## Search over pressure for the minimum direct gap of TiCoSb (half-Heusler)

Calculations with G0W0@PBE in VASP 6.6.1 were used to find the pressure at which the minimum direct gap of TiCoSb (half-Heusler) came to 2.06 eV, to within 0.01 eV. The crystal structures had been relaxed with r2SCAN before these calculations. Runs were available for 0, 2, 4 and 6 GPa, and only for these.

The search began at 0 GPa, which gave 2.00 eV. Next came 4 GPa, which gave 2.06 eV. It was chosen because the first run, made at an extreme setting, had given a value that was too low, leaving settings on one side only. Since this met the target within the tolerance, the search was complete after two runs.